The net spin moment per atom of crystals that contain chromium and the search for a target value

This section identifies which of 12 crystals that contain chromium has a net spin moment per atom of 0.33 μB, within 0.03 μB. We calculated candidates one by one with LAK in VASP.

Earlier calculations give the volume per atom of every candidate. These values are listed below.

```
candidate          volume per atom (Å³)
CrTe (NiAs type)                 24.949
K2CrF6 (Fm-3m)                   14.347
TiCrCN (P4/mmm)                   9.831
TiCrSiC3 (P3m1)                  11.907
HfNbCr2N2 (P4mm)                 11.864
CrSO6 (P4/mmm)                   10.938
CaY2CrO6 (R-3)                   12.983
Cs2NaCrF6 (Fm-3m)                16.322
TiCrCN (Cm)                       9.714
RbKCrF6 (F-43m)                  15.454
CrN (I4/mmm)                      9.311
Cr2HgS4 (spinel)                 20.425
```

Earlier results for crystals that contain chromium show that those with a larger volume per atom mostly have a larger net spin moment per atom. We used this to guide the choice.

The first candidate is K2CrF6. Its net spin moment per atom is 0.22 μB. The result falls short of the target. RbKCrF6, with its larger volume per atom of 15.454 Å³, gives 0.22 μB. The value is too low. The next candidate, Cs2NaCrF6, has a larger volume per atom of 16.322 Å³ and gives 0.30 μB. The result lies within the tolerance. This crystal is the one sought for a target of 0.33 μB, found after three runs.